**Screening crystals that contain zinc for a target minimum direct gap**

This search goes through 10 crystals that contain zinc, calculating the minimum direct gap of each in turn with rev-vdW-DF2 in VASP 6.6.1, until one reaches 2.7 eV within 0.1 eV. Geometries come from an earlier relaxation with PBEsol. Listed below: the known mean atomic mass of all candidates.

\begin{tabular}{lrr}
\hline
candidate & structure & mean atomic mass (u) \\
\hline
MgZn6O7 & R3m & 37.76 \\
Zn4SiGeO8 & I-4 & 35.02 \\
ZnSe & wurtzite & 72.18 \\
ZnS & NiAs type & 48.72 \\
VZn2BO6 & R3 & 28.85 \\
ZnPbTe2 & R3m & 131.94 \\
MgZn3O4 & P4/mmm & 35.56 \\
ZnS & P6\_3mc & 48.72 \\
MgZnO2 & R-3m & 30.42 \\
Zn4SiSnO8 & I-4 & 38.31 \\
\hline
\end{tabular}

For crystals that contain zinc, a higher mean atomic mass has mostly gone with a smaller minimum direct gap in earlier results. The choice is guided by that. The first candidate is ZnPbTe2, and its minimum direct gap comes out as 1.4 eV. Below target, so the search moves to a lower mean atomic mass: ZnSe at 72.18 u gives 1.3 eV. The result for ZnSe moved away from the target, against the rule of thumb, so mean atomic mass is not all that counts. The search goes on. With the value too low, VZn2BO6 is tried next for its lower mean atomic mass of 28.85 u. Result: 2.6 eV. This is the crystal that was looked for. It meets 2.7 eV, and the search needed three runs.